At which biaxial strain in the (0001) plane does the density of InAlSb2 (R3m) come to 5.16 g/cm³, within 0.01 g/cm³? We answer this with PBEsol calculations in VASP. The available settings are limited to -2, -1, 0, +1 and +2 %.

The first result, at 0 %, is 5.02 g/cm³. It is known that stretching a crystal usually lowers its density. With the value too low, the next setting is -1 %, and it gives 5.09 g/cm³. The last two runs, joined by a straight line, point to about -2.0 %. The nearest setting available is -2 %, which gives 5.16 g/cm³. The run at -2 % gives 5.16 g/cm³, which meets the target. The search ends after three runs.